# Crystals of four elements screened for a given elastic constant C11

The question was which of 13 crystals of four elements would give an elastic constant C11 of 84 GPa, with a tolerance of 4 GPa. Candidates were calculated one after the other with SG4 in VASP 6.6.1.

The table below gives the formation energy for each candidate, taken from calculations made earlier.

| candidate | structure | formation energy (eV/atom) |
|---|---|---|
| Al4GaAs3P2 | I-4m2 | −0.38 |
| Al4GaAs3N2 | I-4m2 | −0.34 |
| Ga3CuP2Te2 | P-4m2 | −0.25 |
| InCu2BSe4 | I-4 | −0.22 |
| Ga3CuP2Se2 | P-4m2 | −0.39 |
| Ga3CuP2S2 | P-4m2 | −0.45 |
| GaHgSbTe | R3m | −0.09 |
| Zn2GaAgTe4 | I-42m | −0.27 |
| Ba2HfSe2S2 | I4/mmm | −1.89 |
| Al4GaSb2As3 | I-4m2 | −0.21 |
| In4GeSb2Te | I-42m | −0.03 |
| GaHgSbSe | R3m | −0.17 |
| InCdAsTe | R3m | −0.20 |

Earlier results for crystals of four elements showed that those with a higher formation energy mostly had a lower elastic constant C11, and this guided the choice of candidates.

1. The search began with GaHgSbTe. Its elastic constant C11 was calculated as 74 GPa.
2. The value fell short of the target, so the search turned to a crystal with a lower formation energy, Al4GaSb2As3 at −0.21 eV/atom. The result was 118 GPa.
3. A linear estimate based on the last two results gave a formation energy of about −0.12 eV/atom. GaHgSbSe, with −0.17 eV/atom, came nearest of the candidates left and gave 82 GPa.

This was the crystal in question, found after three runs.